**Reaching a set band gap in BaSrZr2O6 (P4/mmm) by adjusting the pressure**

For BaSrZr2O6 (P4/mmm), the pressure is varied until the band gap reaches 3.191 eV within 0.005 eV. Each run is an LDA calculation in VASP 6.6.1. At present, the runs are limited to 0, 3, 6 and 12 GPa.

A first calculation at 12 GPa yields 3.293 eV. Starting from an end of the range produced a value that was too high, so all remaining candidates lie on one side. Next in line is 3 GPa, with a result of 3.221 eV. The last two runs, joined by a straight line, point to about -0.8 GPa. The nearest setting available is 0 GPa, and it gives 3.191 eV. That result is close enough to 3.191 eV, and the search stops after three runs.